Here there are 11 crystals that contain arsenic, and the goal is the one whose minimum direct gap comes to 0.78 eV, within 0.09 eV. Each candidate is calculated separately with LAK, using VASP. The geometries used here come from an earlier relaxation with r2SCAN. To guide the choice, this is the mean atomic mass of every candidate, already known:

| candidate | structure | mean atomic mass (u) |
|---|---|---|
| BaAgAs | P6_3/mmc | 106.71 |
| In3SbAsP | Imm2 | 95.35 |
| Sc2In2As3F3 | C2 | 60.13 |
| In6As5P | Pm | 91.21 |
| Al4As3P | R3m | 45.46 |
| Ga4As2PN | I-4 | 59.21 |
| Al3Ga2AsP4 | R3m | 41.92 |
| AlIn2AsN4 | I-4 | 48.45 |
| Al6AsP5 | Cm | 32.64 |
| Ga2In3As3P2 | R3m | 77.06 |
| Al2AsP | R3m | 39.96 |

Earlier results for crystals that contain arsenic show that a higher mean atomic mass mostly goes with a smaller minimum direct gap, and we use that to pick the next candidate.

The first calculation is for Al3Ga2AsP4, and the result is 2.50 eV. The result is too high, so a crystal with a higher mean atomic mass comes next: In6As5P, with a mean atomic mass of 91.21 u. It gives 0.68 eV. The value is too low. The next choice is therefore Ga2In3As3P2, which has a lower mean atomic mass of 77.06 u, and its result is 0.73 eV. So the search stops here, since this crystal is the one we were after, found after three runs.